## Which strain along [001] under uniaxial stress gives the wanted volume per atom for SiGeO4 (C2)

The task is to find the strain along [001] under uniaxial stress at which the volume per atom of SiGeO4 (C2) reaches 15.27 Å³, within 0.01 Å³. Calculations with PBE+D3(BJ) in CP2K answer it. The search is limited to -1.5, -1, -0.5 and 0 %. Runs cannot be made at any other setting.

The opening run uses -1.5 %. It yields 15.16 Å³.

So far the result is too low. Since stretching a crystal usually gives it more volume, the search moves to -0.5 %. That run gives 15.26 Å³. This run at -0.5 % gives 15.26 Å³. That is close enough to 15.27 Å³. The search ends here.